At which pressure does SrCaTi2O6 (P4/mmm) have a mean nearest-neighbour distance of 2.0920 Å, within 0.0010 Å? Calculations with rigid-ion Morse in LAMMPS provide the answer. The calculations can only be run at the following settings: 0, 1.5, 3 and 6 GPa.

At 1.5 GPa, the starting point, the result is 2.0890 Å. Our current result is too low. We know from physics that pressure usually brings the atoms closer together. This points to 0 GPa as the next setting, and the calculation gives 2.0948 Å. Since 0 GPa and 1.5 GPa are adjacent settings and the target of 2.0920 Å lies between their results, the search cannot be refined any further. Neither result is within the tolerance. We report 0 GPa as the closer one, with 2.0948 Å. Drawing a straight line between the two results, the target would be reached at about 0.7 GPa.